Target effective electron mass among crystals that contain indium

The aim is to find a crystal among 11 crystals that contain indium whose effective electron mass is 0.578 mₑ, accurate to 0.020 mₑ. Candidates are run one at a time with PBEsol in Quantum ESPRESSO 7.5. We already have the band gaps of all the candidates from earlier work:

| candidate | structure | band gap (eV) |
|---|---|---|
| Cs2AlInBr2Cl4 | I4/mmm | 2.3 |
| InPN2O | Cm | 2.3 |
| AlGaIn3N5 | Cm | 0.4 |
| Y4ScInN6 | P-6m2 | 0.9 |
| ScAl4GaIn2O12 | P1 | 3.1 |
| AlGaIn4As2P4 | C222 | 0.6 |
| Sc2GaInO6 | P-6m2 | 2.4 |
| Sc3InO6 | R3 | 4.0 |
| InCu3Rh2O6 | C2/m | 0.7 |
| YSc3Ga3In2N9 | P31m | 1.8 |
| LiInO2 | P-6m2 | 0.6 |

Previous results for crystals that contain indium point to a trend: a larger band gap mostly comes with a larger effective electron mass. The search follows this trend. For AlGaIn3N5, the first candidate, the calculated effective electron mass is 0.068 mₑ. This is below the target, so we move to a crystal with a larger band gap, namely ScAl4GaIn2O12 (3.1 eV), which gives 0.339 mₑ. Since the value is too low, a crystal with a larger band gap comes next. That is Sc3InO6, at 4.0 eV, and it yields 0.579 mₑ. That matches the target of 0.578 mₑ, and the search stops after three runs.